# Searching films that contain carbon for a wanted electron affinity

We're looking through 14 films that contain carbon for an electron affinity of 2.74 eV, with a tolerance of 0.07 eV. The electron affinity of each candidate is calculated with PBE in GPAW as we go. Before any of these calculations, the crystal structures had been relaxed with PBEsol, which is another method. From earlier calculations we already know the band gap of each candidate:

| candidate | crystal structure | film | band gap (eV) |
|---|---|---|---|
| Zr4As4C(100) | I4/mmm | 9.3 Å | 0.2 |
| TiSiGeC(11-20) | P3m1 | 7.3 Å | 0.4 |
| Al6SeC3S2(10-10) | – | 10 Å, Al at the surface | 1.6 |
| Ge2Sn3C(11-20) | P3m1 | 4.1 Å | 0.4 |
| TiSiC2(11-20) | P3m1 | 4.9 Å | 0.4 |
| Si3SnC4(11-20) | P3m1 | 6.4 Å | 0.8 |
| In2CS(11-20) | R3m | 3.8 Å | 1.1 |
| Al5GaSeC3S2(10-10) | – | 10 Å, Ga at the surface | 1.5 |
| Si4Ge3SnC2(010) | Cm | 3.6 Å | 0.9 |
| Si2GeC(11-20) | P3m1 | 3.4 Å | 0.0 |
| Si5C(100) | I-4m2 | 5.4 Å, H-capped | 0.4 |
| SiGePbC(11-20) | R3m | 3.8 Å | 0.8 |
| AlInCO(11-20) | P3m1 | 3.4 Å | 0.5 |
| CsCNO(100) | Pnma | 11.7 Å | 4.4 |

Going by earlier results for films that contain carbon, those whose band gap is larger mostly have an electron affinity that is smaller. That steers the next pick.

Starting with TiSiC2(11-20), we get an electron affinity of 3.81 eV.

The result exceeds the target, and the search turns to a larger band gap. The choice is Al6SeC3S2(10-10), at 1.6 eV, which yields 3.15 eV.

The value is too high. A crystal with a larger band gap is taken next, CsCNO(100) (4.4 eV), and gives 1.41 eV.

So this is where the search ends up after three runs. From the results so far and the rule we used to steer it, the crystal we want should have a band gap between 1.6 eV and 4.4 eV, with 2.74 eV as the goal. None of the candidates we haven't tried yet falls inside that range. The closest result was for Al6SeC3S2(10-10), at 3.15 eV.